The aim is to find the thickness of a hydrogen-capped film with (100) faces at which the ionisation energy of SiGe2Sn (Pmn2_1) reaches 4.46 eV, within 0.02 eV. This is determined with PBEsol calculations in VASP. Runs are available at 4.1, 6.2, 8.2 and 10.3 Å and at no intermediate or further settings.

A first run at 6.2 Å results in 4.66 eV. Because the value is too high and one point does not give the direction, the next run is at 10.3 Å. The result is 4.46 eV. This meets the target within the tolerance. The search stops here, with two runs made in total.